## Finding the biaxial strain in the (010) plane that gives SnSe (Cmcm) a chosen volume per atom

For SnSe (Cmcm), the volume per atom should reach 27.81 Å³, within 0.06 Å³. The biaxial strain in the (010) plane needed is found with rev-vdW-DF2 in CP2K 2026.2. Calculations are available only at -0.8, 0, +0.8 and +1.6 %.

The first result, at +1.6 %, is 29.02 Å³.

The value so far is too high. Since stretching a crystal usually gives it more volume, the next setting is +0.8 %, which gives 28.62 Å³.

By a straight line through the last two points the target lies at about −0.82 %. The run at −0.8 %, nearest to it, gives 27.83 Å³.

That lies close enough to the target of 27.81 Å³, and the search stops here.